# Crystals of space group R3m: identification of a crystal with a specified effective hole mass

Target: effective hole mass of 0.21 mₑ, within 0.04 mₑ, among 10 crystals of space group R3m. Method LDA, program VASP, one candidate per run. Prior to these calculations, all structures had been relaxed with PBE.

The minimum direct gap of each candidate, taken from earlier calculations, is listed below.

```
candidate	minimum direct gap (eV)
TiSnPb2O6	2.538
MgPbSeS	2.010
Al2AsP	1.971
Sc3AlInN5	1.546
AlGa2In2P5	0.714
Sc3AlGaN5	1.438
ZnPbSeS	1.309
MgAlInO4	2.598
LiGaAsI	0.557
Al3Ga2AsP4	1.230
```

Previous results show that, for crystals of space group R3m, the minimum direct gaps and effective hole masses mostly rise together: a larger minimum direct gap goes with a larger effective hole mass. The choice was made accordingly.

The first candidate is MgPbSeS. Its effective hole mass comes out as 1.00 mₑ. This is too high, so a crystal with a smaller minimum direct gap is taken next: Al3Ga2AsP4, with 1.230 eV. It gives 0.23 mₑ. The result for Al3Ga2AsP4, 0.23 mₑ, is within tolerance. Two runs were needed.